This part of the report searches 15 crystals that contain tin for one with a mean nearest-neighbour distance of 2.844 Å, within 0.040 Å, and the mean nearest-neighbour distance of each candidate is calculated in turn with PBEsol in CP2K. The following table gives the mean atomic mass of each candidate, which was known before the search.

| candidate | structure | mean atomic mass (u) |
|---|---|---|
| Ge3Sn2C | P3m1 | 77.89 |
| NiCu4PdSn2 | Pmm2 | 82.09 |
| Li2HgSn | F-43m | 83.30 |
| Sn3Bi2 | P-3m1 | 154.82 |
| InAu2Sn | P-6m2 | 156.87 |
| ZrTiSn2O6 | Fm-3m | 47.25 |
| GeSn3Te3Se | R3m | 111.32 |
| Si3Ge4Sn | I-42m | 61.69 |
| PtSn2 | fluorite | 144.17 |
| Ba2TaSnO6 | P4/mmm | 67.03 |
| Sr2TiSnO6 | P4/mmm | 43.78 |
| Li2AgSn | Heusler | 60.12 |
| Rb4Au7Sn2 | R-3m | 150.62 |
| Na2AgSn | F-43m | 68.14 |
| Cs4GeSnCl12 | R-3m | 63.80 |

Previous results for crystals that contain tin reveal a tendency for a higher mean atomic mass to accompany a larger mean nearest-neighbour distance, and the candidates were chosen with this in mind.

1. The first candidate is Ba2TaSnO6, whose mean nearest-neighbour distance comes out as 2.214 Å.
2. This is too low, so the next candidate should have a higher mean atomic mass: PtSn2, with a mean atomic mass of 144.17 u, which gives 2.833 Å.

This meets the target: PtSn2 gives 2.833 Å, after two runs in total.